Out of 12 crystals of three elements, we want the one with an effective electron mass of 0.369 mₑ within 0.020 mₑ. The effective electron mass comes from SCAN calculations in VASP, done candidate by candidate. Earlier calculations give the minimum direct gap for each candidate, as listed below.

```
candidate         structure  minimum direct gap (eV)
CsCdBr3    cubic perovskite                     1.70
Al3InO6                  R3                     4.54
CsAu3Se2              P-3m1                     2.35
Al3BSb4               P-4m2                     0.34
In2CdS4              spinel                     1.83
Sc2CdS4              spinel                     1.34
Sr2SnO4              I4/mmm                     3.87
Mg2PBr                 P3m1                     2.51
ScInN2               P4/mmm                     1.25
Al2SbAs               P-4m2                     0.97
LaAlO3                 R-3c                     4.53
Sr3Hf2O7             I4/mmm                     4.42
```

Earlier results for crystals of three elements show that those with a larger minimum direct gap mostly have a larger effective electron mass. We use this to guide the choice among the candidates. We begin with LaAlO3 and obtain 0.721 mₑ. That is too high, so next we take a crystal with a smaller minimum direct gap: CsCdBr3, whose minimum direct gap is 1.70 eV. It gives 0.183 mₑ. The linear estimate says a minimum direct gap of about 2.68 eV. We pick Mg2PBr, whose minimum direct gap of 2.51 eV is the closest available, and obtain 0.244 mₑ. A linear estimate from the last two results points to a minimum direct gap of about 4.17 eV. The closest remaining candidate is Sr3Hf2O7, at 4.42 eV. It gives 0.505 mₑ. Fitting a straight line to the last two results gives an estimated minimum direct gap of 3.42 eV. Sr2SnO4, at 3.87 eV, is the best match left. It yields 0.363 mₑ. That is close enough to 0.369 mₑ, and this crystal is the one we were after.